**How to screen crystals that contain tungsten for a target degree of spin polarisation near the Fermi level**

In this example, the question is which of 13 crystals that contain tungsten has a degree of spin polarisation near the Fermi level of 29.20 %, within 2.00 %. We calculate the degree of spin polarisation near the Fermi level for one candidate at a time, using PBE in FLEUR.

The mean atomic mass of each candidate is already known, as listed in the table below.

| candidate | structure | mean atomic mass (u) |
|---|---|---|
| Co7W | Pmm2 | 75 |
| Co2Ru4WMo | P-6m2 | 100 |
| FeWSn2 | P2_1 | 119 |
| AlCo6W | P-6m2 | 71 |
| CoNiW2 | P4/mmm | 121 |
| TaCo4W | F-43m | 100 |
| CrGa8W | C2/m | 79 |
| Co3W | Cu3Au type | 90 |
| TiW | P4/mmm | 116 |
| Co3AgW2 | R-3m | 109 |
| VWO4 | Cmmm | 50 |
| NbCo6W | P-6m2 | 79 |
| NbCrW3N5 | P3m1 | 77 |

Here a trend helps: among crystals that contain tungsten, a higher mean atomic mass mostly goes with a lower degree of spin polarisation near the Fermi level, according to earlier results. This guides which candidate to try next.

To start, we calculate VWO4 and obtain 59.22 %. That is too high, so next is a crystal with a higher mean atomic mass: CrGa8W, at 79 u. It gives 12.75 %. Next, we draw a straight line through the last two results. It meets the target near a mean atomic mass of 69 u, so we take AlCo6W, the closest remaining candidate at 71 u, and get 58.33 %. Because the result is too high, we choose NbCrW3N5, whose mean atomic mass of 77 u is higher. Its result is 27.60 %. Here we have found the crystal we wanted, after four runs.